Finding the biaxial strain in the (001) plane at which SiGe (zinc blende) reaches a given band gap

The task is to determine the biaxial strain in the (001) plane that brings the band gap of SiGe (zinc blende) to 0.408 eV, allowing a deviation of 0.009 eV. Each run is a PBEsol calculation in VASP 6.6.1. Consider only -1.5, -1, -0.5 and 0 %, since runs at any other setting are not possible here.

The run at 0 % returns 0.462 eV.

The first value is too high, and it was obtained at an end of the range. Only one direction is left. Setting -1 % gives 0.346 eV.

The line through the two most recent results meets the target at roughly -0.47 %. Rounded to an available setting, this is -0.5 %, giving 0.405 eV.

This lies within the tolerance, and the search ends.

The complete sequence of runs is summarized below.

```
strain (%)  band gap (eV)
0                   0.462
-1                  0.346
-0.5                0.405
```